TaC (rock salt): the share of Ta replaced by Ti that gives a chosen Grüneisen parameter

This section asks which share of Ta replaced by Ti gives TaC (rock salt) a Grüneisen parameter of 1.57, within 0.02, and answers it with PBEsol calculations in VASP 6.6.1. Calculations can be done at 0, 25, 50, 75 and 100 % and at no other setting.

Starting at 50 %, the result is 1.72. The value is too high. Since a single run does not show the direction, a second one follows at 25 % and gives 1.79. Since the last step moved away from the target, the next run is at 75 %, on the opposite side, and yields 1.66. Since the last step fell short, the next run goes further, to 100 %, and gives 1.56. With this value the target of 1.57 is met, and no further run is needed.

The runs discussed so far appear in the table below, in chronological order.

```
share replaced (%)	Grüneisen parameter at 300 K
50	1.72
25	1.79
75	1.66
100	1.56
```